# Picking a crystal from crystals that contain selenium by its band gap

The question is which of 10 crystals that contain selenium has a band gap of 3.4 eV, within 0.1 eV. I calculated candidates one at a time using HSE06@PBE in GPAW 26.7.0. Structure relaxation was done earlier with PBE, and I kept those structures here. This table gives the mean atomic mass of each candidate, known before the search.

| candidate | mean atomic mass (u) |
|---|---|
| Sb2As2Te5Se (Pm) | 111 |
| LiInSe2 (R3m) | 70 |
| AlGaSe3 (Cc) | 67 |
| CaSe (rock salt) | 60 |
| NbTl6AsSe8 (P-43m) | 127 |
| Be2TeSe (P-4m2) | 56 |
| Y2Se2S (P-6m2) | 74 |
| Cd8TeSe3S4 (P3m1) | 87 |
| NaLiSe (half-Heusler) | 36 |
| NaLaSeO (R3m) | 64 |

In earlier results for crystals that contain selenium, the band gap is mostly smaller when the mean atomic mass is higher. This trend guides the choice.

1. The search starts at Cd8TeSe3S4, whose band gap is 1.2 eV.
2. To bring the value up I chose NaLiSe, with a lower mean atomic mass (36 u). It gives 3.4 eV.

This crystal fits the target within the tolerance, and I stopped the search after two runs.